A wanted mean nearest-neighbour distance among crystals that contain oxygen

Target: a mean nearest-neighbour distance of 1.714 Å, within 0.030 Å. Candidates: 15 crystals that contain oxygen. I calculate them one by one with SevenNet-l3i5, in SevenNet. Known mean atomic mass for all candidates:

| candidate | structure | mean atomic mass (u) |
|---|---|---|
| Ta2AgHO6 | R3 | 56.68 |
| Ba2TaGaO6 | Fm-3m | 62.13 |
| ZnSiO3 | R3c | 28.29 |
| SrTiO3 | P4/mbm | 36.70 |
| ReMoO6 | P4mm | 47.27 |
| Cd4SiSnO8 | F-43m | 51.74 |
| TiSiGeSnO8 | Imm2 | 32.94 |
| Mg3Zn2O5 | C2/m | 28.37 |
| MgZnCdO3 | P1 | 41.68 |
| Mg3ZnGe4O12 | C2 | 31.04 |
| MgCd3Sn2O8 | Pm | 51.92 |
| LaLuCl2O2 | Imma | 69.46 |
| AlPO4 | P6_3mc | 20.33 |
| HfTiMn2O6 | R3 | 43.22 |
| ScAlN2O8 | C2 | 19.00 |

Previous results for crystals that contain oxygen link mean atomic mass and mean nearest-neighbour distance. Those with a higher mean atomic mass mostly have a larger mean nearest-neighbour distance, and I choose on that basis.

I begin with Ba2TaGaO6 and get a mean nearest-neighbour distance of 2.195 Å. That is above the target. Next is TiSiGeSnO8, with a lower mean atomic mass of 32.94 u. Result: 1.870 Å. Too high. Moving to a lower mean atomic mass, the next choice is ZnSiO3 (28.29 u), which yields 1.841 Å. The result is above the target, so the next pick has a lower mean atomic mass. That is AlPO4, with 20.33 u, and it gives 1.563 Å. I made four runs in total and found nothing. Judging by those results and the search rule, the wanted mean atomic mass lies between 20.33 u and 28.29 u. I have no untried candidate there. The closest I got was 1.841 Å, for ZnSiO3.